## Searching crystals that contain sodium for a wanted formation energy

The task is to find, among 10 crystals that contain sodium, a crystal with a formation energy of -0.752 eV/atom give or take 0.060 eV/atom. We work through the candidates one by one, using PBE in SIESTA.

Earlier calculations provide the volume per atom of every candidate, as listed here.

```json
[
  {"candidate": "Na3SbSe2S2", "structure": "Fmm2", "volume per atom (Å³)": 26.188},
  {"candidate": "NaLiNbO2", "structure": "Cm", "volume per atom (Å³)": 13.023},
  {"candidate": "Na4Br3F", "structure": "Pm-3m", "volume per atom (Å³)": 24.815},
  {"candidate": "Na4HF3", "structure": "Pm-3m", "volume per atom (Å³)": 13.320},
  {"candidate": "NaLiNb2O6", "structure": "R3", "volume per atom (Å³)": 11.782},
  {"candidate": "Na2SO4", "structure": "Fddd", "volume per atom (Å³)": 13.079},
  {"candidate": "Na6LiAgS4", "structure": "C2/m", "volume per atom (Å³)": 23.708},
  {"candidate": "KNa2AgO2", "structure": "I4mm", "volume per atom (Å³)": 19.195},
  {"candidate": "NaS", "structure": "P-62m", "volume per atom (Å³)": 23.103},
  {"candidate": "NaYF4", "structure": "R-3m", "volume per atom (Å³)": 14.497}
]
```

Among crystals that contain sodium, a larger volume per atom usually goes with a higher formation energy, according to earlier results. This helps us decide which candidate to try next.

1. We begin with KNa2AgO2, which gives -1.058 eV/atom.
2. The result is below the target. We therefore move to a larger volume per atom and try Na6LiAgS4 (23.708 Å³), which gives -1.031 eV/atom.
3. Too low. The next candidate should have a larger volume per atom, so we pick Na4Br3F, with 24.815 Å³, and get -1.918 eV/atom.
4. The result for Na4Br3F moved away from the target, against the rule of thumb, so volume per atom is not all that matters. The search goes on. We are too low, which points to a crystal with a larger volume per atom. With 26.188 Å³, Na3SbSe2S2 fits, and it gives -0.790 eV/atom.

This crystal matches the target of -0.752 eV/atom, so the search ends after four runs.